**Selection from films with (001) faces that contain iodine by electron affinity**

To identify which of 10 films with (001) faces that contain iodine has an electron affinity of 2.27 eV, within 0.10 eV, candidates are calculated singly with r2SCAN in VASP 6.6.1. Earlier calculations give the following values of mean nearest-neighbour distance for the candidates.

```
candidate,crystal structure,film,mean nearest-neighbour distance (Å)
RbI(001),–,"8 Å, Rb at the surface",3.630
TlI(001),–,"8 Å, Tl at the surface",3.188
Cd2P3I(001),C2/c,3.7 Å,2.432
InI(001),Cmcm,9.3 Å,3.178
AuTeI(001),P2_1/c,7.1 Å,2.631
La3SiI5(001),P-1,9.1 Å,3.003
NaIO4(001),I4_1/a,5.9 Å,1.879
KI(001),–,"8 Å, K at the surface",3.444
CsBaI3(001),Pnma,10.1 Å,3.527
CsI3(001),Pnma,10.5 Å,3.152
```

In earlier results for films with (001) faces that contain iodine, the electron affinity is mostly smaller when the mean nearest-neighbour distance is larger. This relation is used to select the next candidate. For InI(001), the first candidate, the electron affinity comes out as 3.36 eV. With the result too high, the search turns to a larger mean nearest-neighbour distance. RbI(001), with 3.630 Å, gives 1.33 eV. From a straight line through the last two results, the target corresponds to a mean nearest-neighbour distance of about 3.421 Å. The nearest candidate left is KI(001), with 3.444 Å. It gives 1.48 eV. The result is too low. The next candidate, TlI(001), has a smaller mean nearest-neighbour distance (3.188 Å) and gives 2.54 eV. The search ends without a match. From the results so far and the rule that guided the search, the wanted crystal should have a mean nearest-neighbour distance between 3.188 Å and 3.444 Å, but none of the untried candidates lies in that interval. The closest result was that of TlI(001), at 2.54 eV.